**Tuning the mean nearest-neighbour distance of Al2CO (P-6m2) by pressure**

At what pressure does Al2CO (P-6m2) have a mean nearest-neighbour distance of 1.975 Å, within 0.002 Å? r2SCAN runs in VASP 6.6.1 are used to find out. Runs are possible only at 0, 3, 6 and 9 GPa.

Run one: 0 GPa, giving 1.987 Å. Because pressure usually brings the atoms closer together, a value that is too high calls for a move toward 6 GPa. There the result is 1.965 Å.

Drawing a straight line through the last two results puts the target at about 3.3 GPa. The run at 3 GPa, the nearest setting, gives 1.976 Å. Here the search ends, since the result is within the tolerance.

Every run mentioned so far is collected in the following table, first to last.

| pressure (GPa) | mean nearest-neighbour distance (Å) |
|---|---|
| 0 | 1.987 |
| 6 | 1.965 |
| 3 | 1.976 |